### Finding the thickness of a film with (11-20) faces that gives VMoN2 (P-6m2) a chosen mean nearest-neighbour distance

At which thickness of a film with (11-20) faces does the mean nearest-neighbour distance of VMoN2 (P-6m2) reach 1.990 Å, within 0.004 Å? Calculations with PBEsol in Quantum ESPRESSO 7.5 answer this. Results can be obtained at 4.2, 5.7, 7.1 and 8.5 Å only.

The search starts at 8.5 Å. The result is 2.002 Å. The first run used an end setting. Its result is too high. So the remaining candidates all lie on one side. The run at 7.1 Å comes next. It yields 1.992 Å. This lies within the tolerance. The search ends after two runs.